Screening crystals of space group P-3m1 for a target formation energy

The question is which of 9 crystals of space group P-3m1 has a formation energy of -3.5468 eV/atom, within 0.0900 eV/atom. The formation energy is calculated one candidate at a time with r2SCAN+rVV10 in VASP.

Earlier calculations provide one volume per atom per candidate. The table lists these values.

```
candidate,volume per atom (Å³)
Ta2ZnS4,17.3
Ga2Fe2Se5,21.9
LaLuAl2O6,12.3
Ga2Ge2Te5,26.9
Ti3NO2,9.7
GeSb4Te6S,30.6
Ge2Sb2Se5,24.9
Sc2Ge2Te5,28.6
ReWTe4,26.0
```

Within crystals of space group P-3m1, the volumes per atom and formation energies from earlier results mostly rise together. A larger volume per atom thus points to a higher formation energy. This guides which candidate is tried next. The search begins with Sc2Ge2Te5, which gives a formation energy of -0.7646 eV/atom. The result exceeds the target. So we choose LaLuAl2O6, whose volume per atom is smaller at 12.3 Å³. Its result is -3.5023 eV/atom. This is the crystal that was looked for. No further candidates need to be checked.